At which share of Ge replaced by Sn does the Poisson's ratio of Ge (diamond) equal 0.302, within 0.003? The question is answered by PET-OMAD-S calculations in UPET 0.3.1. No settings other than 0, 25, 50, 87.5 and 100 % are accessible to calculation.

Starting at 50 %, the calculation gives 0.283.

The result falls short of the target, but one run does not indicate the direction of change. A second run at 0 % gives 0.245.

A linear estimate from the last two runs places the target near 75 %. The closest available setting is 87.5 %, which gives 0.301.

This result lies within the tolerance, and the search ended.